Calculations with MACE-MPA-0 in MACE 0.3.16 are used to determine the share of Se replaced by Te at which the lattice parameter a of HfSe2 (single layer) equals 3.8881 Å, within a tolerance of 0.0050 Å. Calculations can be carried out only at the following settings: 0, 37.5, 50, 87.5 and 100 %.

The run at 100 % serves as a starting point and gives 4.0261 Å. An initial value above the target, obtained at the limit of the range, left settings on only one side to try. Next was 87.5 %: 3.9964 Å. A linear estimate from the last two runs places the target near 42 %. We therefore run at 37.5 %, the closest setting available, and obtain 3.8778 Å. Since the results at 37.5 % and 87.5 % enclose the target, 50 % is chosen next. The value there is 3.9032 Å. No available setting meets the tolerance. The target of 3.8881 Å falls between the results for the neighbouring settings 37.5 % and 50 %, and the closest result is that of 37.5 %, namely 3.8778 Å. Linear interpolation between the two places the target at about 43 %.